# Screening of crystals that contain aluminium for a chosen mean nearest-neighbour distance

I wanted to find which of 10 crystals that contain aluminium has a mean nearest-neighbour distance of 2.600 Å, within 0.020 Å, calculating the mean nearest-neighbour distance for one candidate at a time with optB86b-vdW in VASP.

I list the candidates with their mean atomic mass, which was available before the search.

<table>
<tr><th>candidate</th><th>structure</th><th>mean atomic mass (u)</th></tr>
<tr><td>AlRh</td><td>CsCl type</td><td>64.9</td></tr>
<tr><td>Sc2AlN3</td><td>P-3m1</td><td>26.5</td></tr>
<tr><td>AlCo</td><td>CsCl type</td><td>43.0</td></tr>
<tr><td>AlIr</td><td>CsCl type</td><td>109.6</td></tr>
<tr><td>AlN</td><td>zinc blende</td><td>20.5</td></tr>
<tr><td>AlGaSbP</td><td>P222_1</td><td>62.4</td></tr>
<tr><td>AlNiCu2</td><td>P4/mmm</td><td>53.2</td></tr>
<tr><td>Al2CuRh3</td><td>P4/mmm</td><td>71.0</td></tr>
<tr><td>AlGaCu</td><td>half-Heusler</td><td>53.4</td></tr>
<tr><td>Mn3Al</td><td>I4/mmm</td><td>47.9</td></tr>
</table>

To choose among the candidates, I rely on earlier results for crystals that contain aluminium, which show that those with a higher mean atomic mass mostly have a larger mean nearest-neighbour distance. Starting candidate: Mn3Al, result 2.541 Å. Since the value falls short of the target, I took AlGaCu, whose mean atomic mass is higher at 53.4 u. The result was 2.491 Å. Against the rule of thumb, AlGaCu moved away from the target. Since the mean atomic mass does not decide everything, I carried on. To bring the value up, I picked AlRh, with a higher mean atomic mass (64.9 u), and got 2.588 Å. That matches the target of 2.600 Å within the tolerance, so this is the crystal I was after.